Among 9 sheets that contain sulfur, a crystal is sought whose electron affinity lies within 0.030 eV of 4.603 eV. The electron affinity is obtained candidate by candidate from HSE03 calculations in VASP 6.6.1. Before the present calculations, PBEsol had been used to relax the crystal structures.

The table below records the band gap of the candidates, taken from earlier calculations.

| candidate | band gap (eV) |
|---|---|
| ZrHf2SeS5 | 1.59 |
| ZrHfS6 | 1.73 |
| ZrPtSe2S2 | 0.95 |
| MoS2 | 2.14 |
| GeSnS4 | 1.62 |
| Zr3Se2S4 | 1.40 |
| ZrPtSn2S8 | 1.70 |
| Hf2Se3S | 1.04 |
| CrPS4 | 1.93 |

Among sheets that contain sulfur, earlier results indicate that a larger band gap mostly goes with a smaller electron affinity. The selection of candidates is guided accordingly.

The search started from CrPS4, for which the calculated electron affinity is 4.516 eV.

Since the value falls short of the target, the next candidate was chosen with a smaller band gap. This is ZrPtSn2S8, at 1.70 eV, and the result was 5.224 eV.

Since the value exceeds the target, the next candidate was chosen with a larger band gap. This is ZrHfS6, at 1.73 eV, and the result was 4.660 eV.

The search is complete, and it has not produced a match. Taking the results to date and the guiding rule into account, the band gap of the wanted crystal should be between 1.73 eV and 1.93 eV. The untried candidates do not include any with a value in that interval. The closest result obtained was 4.660 eV, for ZrHfS6.